I want to know at which pressure the band gap of Ca2PI (R-3m) comes to 1.18 eV, within 0.03 eV. To find out, I run PBEsol calculations in Quantum ESPRESSO 7.5. The settings at which I am able to carry out runs are 0, 2, 4 and 8 GPa.

The first run, at 0 GPa, gives 1.48 eV.

My first run used a setting at the end of the range, and its value came out too high. Only settings on one side remain, so I try 2 GPa next, which gives 1.32 eV.

A straight line through the last two runs reaches the target at about 3.8 GPa. The nearest setting available is 4 GPa, which gives 1.18 eV.

This is within the tolerance, so the search ends here.